At which share of As replaced by Sb does the lattice parameter a of Al4As3P (Cm) reach 13.1970 Å, within 0.0400 Å? Calculations with PET-MAD-S 1.6 in UPET answer this. The available settings are limited to 0, 33.3, 66.7 and 100 %.

At 100 % the result is 14.0800 Å.
Because the first run, at the end of the range, already came out too high, the search moves to the remaining side and continues with 66.7 %: 13.7665 Å.
By a straight line through the last two runs, the target lies near 6 %. At 0 %, the nearest available setting, the result is 13.2069 Å.
With 13.2069 Å, the run at 0 % meets the target after three runs.